### Selection of a crystal with a target band gap from crystals of three elements

The question addressed here is which of 9 crystals of three elements has a band gap of 2.11 eV, within 0.20 eV. The band gap is calculated with PBE+D3(BJ) in SIESTA 5.4.2, one candidate at a time.

For each candidate, the volume per atom has been obtained in earlier calculations. These values are as follows.

```
candidate  structure  volume per atom (Å³)
BiSbSe3          R3m                27.761
Al4As3P           Pm                22.488
MgZnO2        Pmc2_1                12.059
LaAlO3          R-3c                10.959
Hg7Se6S         Imm2                29.203
Ca2ZnF6         Immm                12.724
GeSeS           P3m1                21.161
AlIn2Sb3       I-4m2                33.138
Zn4S3O          P3m1                17.839
```

For crystals of three elements, earlier results indicate that the band gap is mostly smaller where the volume per atom is larger. The choice of the next candidate follows this.

Starting with Hg7Se6S, the calculation gives a band gap of 0.00 eV. Since the value is too low, a candidate with a smaller volume per atom follows, namely GeSeS with 21.161 Å³. The calculation gives 0.00 eV. The result lies below the target. Moving to a smaller volume per atom, the next candidate is MgZnO2, at 12.059 Å³, and it gives 2.12 eV. This crystal is therefore the one sought, and the search ends.